For Nb (bcc), we searched for the pressure that brings the density of states near the Fermi level to 1.402 states/eV per atom, allowing a deviation of 0.005 states/eV per atom, using PBEsol as implemented in ABINIT. Runs are available at 0, 4, 8 and 12 GPa and at no other settings.

At 0 GPa, the starting point, the result is 1.482 states/eV per atom. Because the first run was already at a limit of the range and came out too high, the remaining choices all fall on one side. 8 GPa was next in line and produced 1.417 states/eV per atom. The direction was right, but the step was too small. A run at 12 GPa gives 1.390 states/eV per atom. No available setting meets the tolerance. The target of 1.402 states/eV per atom lies between the results for the neighbouring settings 8 GPa and 12 GPa, but neither is close enough. The nearer of the two is 12 GPa, at 1.390 states/eV per atom, and a straight line between the two results reaches the target at about 10.2 GPa.